The task was to find, by calculation with CHGNet 0.3.0 in the chgnet package, the strain along [010] under uniaxial stress at which HfTiO4 (Pmn2_1) has a density of 4.582 g/cm³ within 0.010 g/cm³. Keep in mind that we can run it at -3, 0, +1.5 and +3 %, and at no other setting.

I started at 0 %, which gave 4.478 g/cm³.

Up to now the value is too low. It is known that stretching a crystal usually lowers its density. Following that, the search moves on to -3 %, where the result is 4.582 g/cm³.

This result is close enough to 4.582 g/cm³, so no further runs are needed. The search took two runs in total.